The aim is to find the biaxial strain in the (100) plane that gives V2GeO4F2 (Pnma) a density of 4.522 g/cm³, to within 0.010 g/cm³. We run calculations with PBEsol in the unnamed plane-wave code to find it. The runs are limited to -2, -1, 0, +1 and +2 %.

The first run is at 0 %. It gives 4.550 g/cm³.

The result was too high, so the setting had to change. From physics, stretching a crystal usually lowers its density. This points to +1 %, which gave 4.499 g/cm³.

The search ends without a match. The target is 4.522 g/cm³. The results for 0 % and +1 % lie on either side of it, but neither is close enough. The best is +1 %, which gave 4.499 g/cm³. Linear interpolation puts the target at about +0.5 %.